Searching among crystals that contain aluminium for a target band gap

Which of 15 crystals that contain aluminium has a band gap of 4.085 eV, within 0.200 eV, is settled here by calculating the candidates one after another with LDA in VASP 6.6.1. For each candidate, the mean nearest-neighbour distance is already known from earlier calculations and is given in the following table.

```
candidate,mean nearest-neighbour distance (Å)
Al2GaIn5Sb8 (Imm2),2.70
AlBP2 (P3m1),2.07
LaYAl2O6 (Imm2),1.96
Al7Ni3 (Im-3m),2.42
Al2Ga2In4Sb5As3 (Pm),2.59
Al5GaN6 (P31m),1.88
ScAlIn2O6 (P-6m2),1.99
Al5InN6 (P-3m1),2.05
Al2GaP3 (P3m1),2.35
Al4AsP3 (Pmm2),2.37
Al4SiC2 (R3m),2.10
AlGa6InAs6P2 (Cm),2.40
AlInTe3 (P6_3/mmc),2.76
GaAlAs2 (R3m),2.44
Al7AsP6 (R3m),2.36
```

For crystals that contain aluminium, earlier results indicate that a larger mean nearest-neighbour distance usually comes with a smaller band gap. The search uses this as a guide.

1. For Al7Ni3, the first candidate, the band gap comes out as 0.000 eV.
2. To bring the value up, the next candidate is Al5GaN6, whose mean nearest-neighbour distance is smaller at 1.88 Å. The result is 3.958 eV.

The tolerance is satisfied, which identifies this crystal as the one the search was looking for.